Using the unnamed code at the r2SCAN level, we searched for the pressure giving Co3RuSi8 (R-3m) a lattice parameter a of 3.711 Å, within 0.002 Å. Calculations can only be run at the following settings: 0, 2.5, 5 and 7.5 GPa.

We started at 0 GPa, which gives 3.756 Å. The current value is too high. As pressure usually shortens the lattice parameters, 5 GPa is the sensible next step, and it gives 3.725 Å.

Drawing a straight line through the last two results suggests about 7.3 GPa. The nearest setting we can use is 7.5 GPa, giving 3.710 Å. That meets the tolerance, and the search finishes after three runs.